Finding the share of Si replaced by Ge at which Si (I4/mmm) reaches a given lattice parameter c

At which share of Si replaced by Ge does the lattice parameter c of Si (I4/mmm) come to 3.950 Å, to within 0.008 Å? We answer this question with r2SCAN calculations in GPAW. The admissible settings for a run are 0, 37.5, 62.5, 87.5 and 100 %. No other values can be treated.

The calculation at 87.5 %, our starting point, gives 3.993 Å.

This is too high. With a single run the direction is not yet known, so a second run is made at 62.5 %. It gives 3.948 Å. This lies within the tolerance of the target, and the search ends here after two runs.